Among 12 crystals with the Heusler structure, I looked for one with a bulk modulus of 194.91 GPa, within 4.00 GPa, calculating the bulk modulus with LDA in GPAW 26.7.0 for one candidate at a time.

The following table gives the volume per atom of the candidates, taken from earlier calculations.

| candidate | volume per atom (Å³) |
|---|---|
| TiNi2Sn | 13.306 |
| AlFe2Sn | 12.581 |
| ScGaCu2 | 13.713 |
| MgNi2Sn | 13.585 |
| VGaNi2 | 11.409 |
| HfZnCu2 | 13.619 |
| MgZnAg2 | 15.521 |
| ScInCu2 | 15.136 |
| ScAlCu2 | 13.902 |
| TiAlCu2 | 12.829 |
| HfGaNi2 | 13.132 |
| Ru2SiGe | 12.704 |

In earlier results for crystals with the Heusler structure, the volumes per atom and bulk moduli mostly move in opposite directions, a larger volume per atom going with a lower bulk modulus. I used this when choosing among the candidates.

I began with ScAlCu2, whose bulk modulus came out as 129.27 GPa.

To bring the value up, the next crystal needed a smaller volume per atom. I took AlFe2Sn, with 12.581 Å³, and the result was 202.87 GPa.

A linear estimate from the last two results gives a volume per atom of about 12.724 Å³. The closest remaining candidate is Ru2SiGe, with 12.704 Å³, which gave 271.87 GPa.

The value for Ru2SiGe departed from the target rather than approaching it. The volume per atom therefore cannot be all that matters, but the search continued. To bring the value down, the next crystal needed a larger volume per atom. I took ScGaCu2, with 13.713 Å³, and the result was 133.55 GPa.

The last two results, taken on a straight line, point to a volume per atom of about 13.265 Å³. With 13.306 Å³, TiNi2Sn comes nearest of the remaining candidates, and its result was 190.99 GPa.

The search can stop here, as this crystal matches the target value, 194.91 GPa.